The aim is to find the biaxial strain in the (100) plane that brings the in-plane stress of La2ZnPd2Sn (Pc) to 0.09 GPa, within 0.04 GPa. Each run is a PBEsol calculation in the unnamed code. For reference, the available settings are -2.4, -1.2, +1.2 and +2.4 %, and no others.

The first run, at -1.2 %, gives -0.75 GPa. It is known that more stretching needs more tensile stress. With the current value too low, the next setting to try is +2.4 %, which yields 0.20 GPa. Since the runs at -1.2 % and +2.4 % bracket the target, we try +1.2 %, which lies between them. The result is 0.10 GPa. That is close enough to the target of 0.09 GPa, and the search stops here.